## A crystal with a chosen formation energy among crystals that contain hafnium

There are 11 crystals that contain hafnium to choose from. We want one with a formation energy of −2.530 eV/atom, give or take 0.090 eV/atom. We calculate one candidate at a time with rMS-RPBEl in VASP.

We already know the mean atomic mass for all candidates. The table shows these values.

\begin{tabular}{lrr}
\hline
candidate & structure & mean atomic mass (u) \\
\hline
HfTi2C3 & Immm & 52 \\
Ba2HfTaO6 & Fm-3m & 73 \\
Mg2HfGeSe6 & R3 & 77 \\
Zr2HfTiS8 & C222 & 55 \\
Zr2HfTiS4O4 & C2 & 50 \\
Hf2Co & I4/mcm & 139 \\
HfS2 & Pca2\_1 & 81 \\
Sc2HfN3 & P-3m1 & 52 \\
Zr2HfTiS6O2 & C2 & 53 \\
Zr2HfTiO8 & C222 & 45 \\
HfGeO4 & Cmmm & 53 \\
\hline
\end{tabular}

Earlier results for crystals that contain hafnium show a trend. Those with a higher mean atomic mass mostly have a higher formation energy. I used this to choose the next candidate.

1. For Zr2HfTiS8, the first candidate, we get −1.306 eV/atom.
2. Since the result is too high, we look for a lower mean atomic mass. Zr2HfTiO8 has 45 u. Its result is −3.229 eV/atom.
3. A linear estimate from the last two results gives a mean atomic mass of about 49 u. Zr2HfTiS4O4 is the closest of the remaining candidates, with 50 u. It gives −2.079 eV/atom.

The search ends here without a match. From the results so far and the search rule, the wanted crystal should have a mean atomic mass between 45 u and 50 u. None of the untried candidates has a mean atomic mass in this range. The closest result was that of Zr2HfTiS4O4, with −2.079 eV/atom.